I want to find the pressure at which Na2Te (antifluorite) has a minimum direct gap of 4.007 eV, within 0.030 eV. For this, I run G0W0@LDA calculations in ABINIT. The crystal structures were relaxed beforehand with PBEsol. I can run the calculations only at the following settings: 0, 2, 4 and 6 GPa.

I start at 4 GPa. The result is 3.832 eV. The value is too low, but I do not yet know the direction. At 2 GPa, I obtain 3.619 eV.

A straight line through the last two runs reaches the target at about 5.6 GPa. The nearest available setting is 6 GPa, which gives 4.013 eV. That meets the target of 4.007 eV within the tolerance, and the search ends after three runs.

Below, the runs described in this protocol are given in the order in which I made them.

```
pressure (GPa)  minimum direct gap (eV)
4                                 3.832
2                                 3.619
6                                 4.013
```